### Looking through crystals that contain phosphorus for the right band gap

Which of the 12 crystals that contain phosphorus has a band gap of 3.24 eV, give or take 0.10 eV? I checked one candidate at a time with RPBE calculations in SIESTA. Relaxation of the structures was done earlier, with PBEsol.

Below is the mean atomic mass of each candidate, which was known beforehand.

\begin{tabular}{lrr}
\hline
candidate & structure & mean atomic mass (u) \\
\hline
NiP2 & Pa-3 & 40.21 \\
ScPO4 & I4\_1/amd & 23.32 \\
PtP2 & Pa-3 & 85.68 \\
Ga2SbP3 & I-4m2 & 59.02 \\
TaNb3P4 & C2 & 72.95 \\
Al3As2P & I-4m2 & 43.63 \\
AlIn5AsP5 & P3m1 & 69.24 \\
AlInSbP & R3m & 73.63 \\
AlGa2In2P5 & R3m & 55.09 \\
Al4Ga4As5P3 & Pm & 53.40 \\
Zn4AsPH2O10 & P1 & 29.41 \\
Al2Ga5As6P & R3m & 63.08 \\
\hline
\end{tabular}

The guide here was a trend from earlier results for crystals that contain phosphorus, in which a higher mean atomic mass mostly comes with a smaller band gap.

ScPO4 came first and gave 4.61 eV. Since the result was too high, I moved to a crystal with a higher mean atomic mass, NiP2 (40.21 u), and got 0.00 eV. A linear estimate from the last two results gives a mean atomic mass of about 28.34 u. The nearest candidate still left was Zn4AsPH2O10 (29.41 u), which gave 3.24 eV. Since this is within the tolerance, this crystal is the answer, found after three runs.